### Search over strain along [001] under uniaxial stress for the target uniaxial stress of SiO2 (I4_1/amd)

At which strain along [001] under uniaxial stress does the uniaxial stress of SiO2 (I4_1/amd) come to -3.12 GPa, within 0.60 GPa? Calculations with PBEsol in Quantum ESPRESSO 7.5 answer this. Calculations can be carried out for -2, -1, +1 and +2 % only, and at no other setting.

Run 1 at -2 %: -5.93 GPa. Value so far: too low. Known behaviour: more stretching needs more tensile stress. Next setting: +1 %, result 2.80 GPa. From a straight line through the two latest results, the target falls at roughly -1.0 %. The closest available setting is -1 %. It yields -2.94 GPa. This satisfies the tolerance, so no further runs are needed. Total: three runs.